### Crystals that contain niobium with a prescribed formation energy

Calculations with PET-OMat-S in UPET, one candidate at a time, are to find which of 11 crystals that contain niobium has a formation energy of −0.81 eV/atom within 0.04 eV/atom.

The following table gives, for each candidate, the mean nearest-neighbour distance obtained in earlier calculations.

<table>
<tr><th>candidate</th><th>mean nearest-neighbour distance (Å)</th></tr>
<tr><td>NbSn2 (Fddd)</td><td>2.903</td></tr>
<tr><td>TiNbAl6 (C2/m)</td><td>2.711</td></tr>
<tr><td>ZrNb3C2 (Cm)</td><td>2.216</td></tr>
<tr><td>TiNbCN (R3m)</td><td>2.168</td></tr>
<tr><td>Ta2Nb3Mo (P-3m1)</td><td>2.825</td></tr>
<tr><td>Nb4W3 (R3m)</td><td>2.766</td></tr>
<tr><td>HfNbC2 (C2/c)</td><td>2.275</td></tr>
<tr><td>Nb2VCN2 (Amm2)</td><td>2.174</td></tr>
<tr><td>TiNbSi3Ge (C222)</td><td>2.577</td></tr>
<tr><td>Ti3NbMn4 (Fmmm)</td><td>2.593</td></tr>
<tr><td>Hf3Nb3CN5 (P3m1)</td><td>2.234</td></tr>
</table>

In crystals that contain niobium, as earlier results show, the formation energy mostly rises with the mean nearest-neighbour distance, being higher where the mean nearest-neighbour distance is larger, and the choice follows this.

The search starts with TiNbCN, which gives −1.07 eV/atom. The result is too low, which points to a larger mean nearest-neighbour distance. The next candidate is therefore HfNbC2, with a mean nearest-neighbour distance of 2.275 Å, and it gives −0.79 eV/atom. This crystal matches the target, and the search ends here.